### Matching a target ionisation energy within films that contain tellurium

Which of 10 films that contain tellurium has an ionisation energy of 5.402 eV within 0.020 eV? The ionisation energy is calculated with PBE in Quantum ESPRESSO, one candidate at a time.

Earlier calculations give the following values of band gap for the candidates.

| candidate | crystal structure | film | band gap (eV) |
|---|---|---|---|
| RbCuTe(100) | P4/nmm | 7.1 Å | 0.9 |
| LaSbTe(100) | P4/nmm | 4.4 Å | 0.2 |
| In2TeS(100) | Pmn2_1 | 8.5 Å | 1.2 |
| Cd5Te2S3(100) | I-4m2 | 8.8 Å | 1.1 |
| SrCdGeTe4(100) | P-42m | 12.6 Å | 0.6 |
| ZnCdTe2(11-20) | P3m1 | 9.0 Å | 1.7 |
| ZnCdHgTe3(010) | Cm | 9.2 Å | 1.1 |
| Zn5TeSe2S2(100) | I-4m2 | 8.1 Å | 1.5 |
| Hg3TeSe2(010) | Imm2 | 6.8 Å | 0.5 |
| AlAgTeSe(010) | Cc | 8.8 Å | 1.6 |

Since earlier results for films that contain tellurium show that a larger band gap mostly goes with a higher ionisation energy, the choice follows this trend.

The search begins with Zn5TeSe2S2(100), with an ionisation energy of 5.266 eV. Too low. The next candidate has a larger band gap: AlAgTeSe(010), at 1.6 eV, gives 5.364 eV. A straight line through the last two points gives a band gap of about 1.6 eV. We take ZnCdTe2(11-20), whose band gap of 1.7 eV is nearest among those left, and obtain 5.394 eV. It is thus the crystal sought, identified after three runs.